This page records a search for the share of Ge replaced by Pb that brings the gap between filled and empty levels of GeO2 (rutile) to 1.7 eV (tolerance 0.1 eV), using r2SCAN in the unnamed plane-wave code. I have 0, 6.25, 12.5 and 25 % to choose from when setting up runs, and nothing in between.

I began with 6.25 % and got 2.1 eV. The value is above the target. To see which direction lowers it, I ran 25 % next and got 1.2 eV. By a straight line through the two latest results the target lies at about 14.6 %. At 12.5 %, the closest available, I get 1.7 eV. This lies within the tolerance, which ends the search after three runs.